For InSe (single layer), we seek the biaxial strain in its plane at which the ionisation energy equals 5.857 eV within 0.010 eV, using PBE calculations in GPAW 26.7.0. For reference, the available settings are -2, -1, 0, +1 and +2 %, and no others.

Starting at 0 %, the calculation gives 5.947 eV. Since the result is too high and the direction is not yet known, the next run is at +1 %. It yields 5.897 eV.

The last two points define a straight line that meets the target at about +1.8 %. At +2 %, the closest available setting, the value is 5.851 eV. The value is now close enough to 5.857 eV, and the search ends after three runs.

Each run mentioned above is listed here, from first to last.

| strain (%) | ionisation energy (eV) |
|---|---|
| 0 | 5.947 |
| 1 | 5.897 |
| 2 | 5.851 |